**Screening crystals of space group I-4 for a target minimum optical phonon frequency**

Which of the 14 crystals of space group I-4 has a minimum optical phonon frequency of 78 cm⁻¹, to within 5 cm⁻¹? The minimum optical phonon frequency is calculated for one candidate at a time with r2SCAN in the unnamed plane-wave code. The table below gives the known mean atomic mass of every candidate.

| candidate | mean atomic mass (u) |
|---|---|
| AlCu2BSe4 | 60.10 |
| CdCuAgSiS4 | 55.02 |
| GaAuSiSe4 | 87.24 |
| InCu2BSe4 | 71.08 |
| HfSnS4 | 70.91 |
| Ba2SiGeN4 | 53.93 |
| Si4GeC5 | 24.50 |
| ZnCu2SiS4 | 43.60 |
| MgCdGe2P4 | 50.73 |
| MgAg2GeSe4 | 78.57 |
| LiGaSiSe4 | 60.09 |
| HfTiGe2O8 | 41.63 |
| Li2GaInS4 | 40.83 |
| Tl2CuAgTe4 | 136.32 |

In earlier results for crystals of space group I-4, crystals whose mean atomic mass is higher mostly have a minimum optical phonon frequency that is lower. This trend steers the search.

The first candidate is Si4GeC5, with a calculated minimum optical phonon frequency of 287 cm⁻¹. The result lies above the target. We therefore move to a higher mean atomic mass and try GaAuSiSe4 (87.24 u), which gives 23 cm⁻¹. A straight line through the last two results puts the target at a mean atomic mass of about 74.17 u. Of the remaining candidates, InCu2BSe4 comes closest (71.08 u), and it gives 60 cm⁻¹. The last two results, joined by a straight line, indicate a mean atomic mass of around 63.22 u. The closest candidate still available is AlCu2BSe4 (60.10 u). Its result is 69 cm⁻¹. From the last two results, a linear estimate places the target at about 49.12 u in mean atomic mass. Among those left, MgCdGe2P4 is nearest, with 50.73 u, and returns 83 cm⁻¹. As this falls within the tolerance, the search ends with this crystal after five runs.